For 10 crystals of space group P3m1, the density is computed candidate by candidate with PET-OMat-S in UPET 0.3.1 until one reaches 5.474 g/cm³ within 0.200 g/cm³.

For guidance, the already known mean atomic mass of the candidates is tabulated below.

| candidate | mean atomic mass (u) |
|---|---|
| NiAuSn2 | 123.27 |
| GeSn6C5 | 70.41 |
| V3Al2WC2 | 51.83 |
| NiCuSnBi | 112.48 |
| In3Co3Ni2Pd4 | 88.69 |
| Ga3AsN4 | 42.51 |
| ZrHfTi4N6 | 45.44 |
| VW3N4 | 82.31 |
| Si5Ge2Sn5 | 73.27 |
| Al3NiPt | 66.94 |

Previous results for crystals of space group P3m1 establish a tendency for the density to be higher where the mean atomic mass is higher. The search makes use of this.

The first calculation, for V3Al2WC2, yields 6.936 g/cm³. Since the result is too high, the next candidate has a lower mean atomic mass. Ga3AsN4, with 42.51 u, gives 5.486 g/cm³. The crystal therefore matches the target of 5.474 g/cm³ within tolerance, after two runs.